Target: a formation energy of -2.6232 eV/atom within 0.0200 eV/atom for Ti3NbO8 (C2/m). Variable: share of Ti replaced by Ta. Calculations: PBEsol, GPAW. Given: calculations can be carried out at 0, 33.3, 66.7 and 100 % and at no intermediate or further setting.

Run 1 (33.3 %): -2.8892 eV/atom. Below the target, with no direction known from a single run. Run 2, at 66.7 %: -2.7668 eV/atom. The last step went the right way but not far enough, so 100 %, further on, is next. It gives -2.6370 eV/atom. The target is -2.6232 eV/atom, and this result is within the tolerance. Total: three runs.

The following table gives every run above, in chronological order.

| share replaced (%) | formation energy (eV/atom) |
|---|---|
| 33.3 | -2.8892 |
| 66.7 | -2.7668 |
| 100 | -2.6370 |